Which of 12 films that contain indium has an ionisation energy of 6.318 eV, to within 0.080 eV? We calculate the ionisation energy with HSE06@PBE in GPAW, one candidate at a time. We did not relax the structures with the same method: that step had already been done with LDA.

For each candidate, the table lists the band gap from earlier calculations.

```
candidate,crystal structure,film,band gap (eV)
Al2Ga2In2As5N(11-20),–,"8 Å, N at the surface",1.55
AlIn2As2P(010),Cm,6.2 Å,1.07
GaInN2(11-20),P3m1,10.0 Å,1.74
Ga3InO6(100),–,"12 Å, In at the surface",3.87
In2S3(0001),R-3c,8.7 Å,2.71
GaInO3(0001),R-3,14.0 Å,3.49
In2O3(0001),R-3c,4.8 Å,2.75
InP(10-10),wurtzite,14.3 Å,1.71
GaIn2P3(100),Imm2,6.0 Å,1.14
Al3InO6(0001),–,"9 Å, In at the surface",3.52
Al2GaInO6(10-10),P-3m1,10.9 Å,3.38
AlInS3(10-10),P6_3/mmc,10.2 Å,2.01
```

Among films that contain indium, a larger band gap has mostly gone together with a higher ionisation energy in earlier results, and this guides our choice.

Our first candidate, In2O3(0001), has an ionisation energy of 6.653 eV. This is too high, so we turn to a crystal with a smaller band gap: In2S3(0001), whose band gap is 2.71 eV. It gives 7.439 eV. Here the rule of thumb fails: the result for In2S3(0001) moved away from the target. The band gap alone does not fix the outcome, and we keep searching. Since we are above the target, we choose a crystal with a smaller band gap. Al2Ga2In2As5N(11-20), at 1.55 eV, gives 5.448 eV. The last two results, joined by a straight line, reach the target at a band gap of roughly 2.06 eV. AlInS3(10-10), with 2.01 eV, is the nearest candidate left, and its result is 6.371 eV. That is close enough to the target of 6.318 eV, so this crystal is our answer.